This memo tracks a search on TaO2F (P4/mmm). The strain along [001] under uniaxial stress is varied until the maximum zone-centre phonon frequency without LO shift is 516 cm⁻¹ within 1 cm⁻¹. All runs use PBE in VASP 6.6.1. We can run at -3.6, -2.4, -1.2 and 0 % and at no other setting.

Start at 0 %. Result: 513 cm⁻¹. Too low on the first run, which used an end setting. The remaining settings all lie on one side. Next: -1.2 %. Result: 516 cm⁻¹. The target was 516 cm⁻¹. This result is within the tolerance, so the search stops.